This search targets a mean nearest-neighbour distance of 1.9633 Å (within 0.0010 Å) for LaYAl2O6 (Imm2) by varying the strain along [001] under uniaxial stress. All runs use PBEsol in VASP. I could only run calculations at -4.5, -3, -1.5 and 0 %, so the answer is restricted to these settings.

I start at -4.5 % and obtain 1.9559 Å. At this point my result was too low. It is known that stretching a crystal usually moves its atoms apart, so the next setting I chose was -1.5 %, and it yielded 1.9709 Å.

A straight line through the last two runs reaches the target at about -3.0 %. The nearest available setting is -3 %, which gives 1.9631 Å. This matches the target of 1.9633 Å within the tolerance, so I stopped the search after three runs.